# Finding a crystal with a chosen net spin moment per atom among crystals of three elements

Here we have 11 crystals of three elements, and we look for one with a net spin moment per atom of 0.86 μB, within 0.03 μB. The net spin moment per atom is calculated for one candidate at a time with PBE in VASP 6.6.1.

The table below lists the mean nearest-neighbour distance for each candidate, taken from earlier calculations.

```
candidate	structure	mean nearest-neighbour distance (Å)
HfCrC2	R-3m	2.161
MnGaPt2	Heusler	2.694
VSnO4	Pnc2	1.905
ZrFePd	Imma	2.677
MnZn2Cu	P4/mmm	2.626
LiMnF4	I4_1/amd	1.874
MnFeAs	P4/nmm	2.400
CoNi2Pd	C2/m	2.514
CrInO3	Pna2_1	2.028
InCo2Cu	P3m1	2.547
MgMn3F8	Immm	2.062
```

We can use a trend seen in earlier results for crystals of three elements. Those with a larger mean nearest-neighbour distance mostly have a larger net spin moment per atom, which tells us where to look.

1. For LiMnF4, the first one we try, the net spin moment per atom is 0.67 μB.
2. Too low. So we look for a larger mean nearest-neighbour distance and choose MgMn3F8, at 2.062 Å. Its result is 0.42 μB.
3. MgMn3F8 moved us away from the target, which the rule of thumb did not predict. This shows that the mean nearest-neighbour distance is only part of the story. We continue the search. To bring the value up, we go to a crystal with a larger mean nearest-neighbour distance: CoNi2Pd, at 2.514 Å. This gives 0.86 μB.

So this is the crystal we were looking for, and the search stops here after three runs.